# Finding the strain along [11-20] under uniaxial stress at which Sb2Te3 (R-3m) reaches a chosen volume per atom

The aim here is to find the strain along [11-20] under uniaxial stress at which the volume per atom of Sb2Te3 (R-3m) reaches 31.27 Å³, within 0.02 Å³. This is done with calculations using LDA in CP2K. No settings other than -1.5, -0.75, 0, +0.75 and +1.5 % can be used in the calculations.

The first run, at 0 %, gives 31.37 Å³. Because stretching a crystal usually gives it more volume, and the value at this point is too high, it makes sense to move to -0.75 %. This run gave 31.28 Å³. Since this lies within the tolerance, no further runs are needed.